The target is a density of 4.371 g/cm³ for V2MoS6 (P4_2/mnm), with a tolerance of 0.020 g/cm³. The pressure is varied, and each setting is calculated with r2SCAN in VASP. Only the values 0, 5, 10 and 15 GPa can be sampled in the calculations.

The search begins at 0 GPa, which gives 4.048 g/cm³. The value so far is too low. We know that pressure raises the density. The next run therefore used 5 GPa. It gave 4.213 g/cm³.

A linear estimate from the last two runs puts the target near 9.8 GPa. The closest setting is 10 GPa. It gives 4.358 g/cm³. This result lies close enough to the target of 4.371 g/cm³. The search stops after three runs.

The table below lists all runs in the order in which they were made.

```
pressure (GPa)	density (g/cm³)
0	4.048
5	4.213
10	4.358
```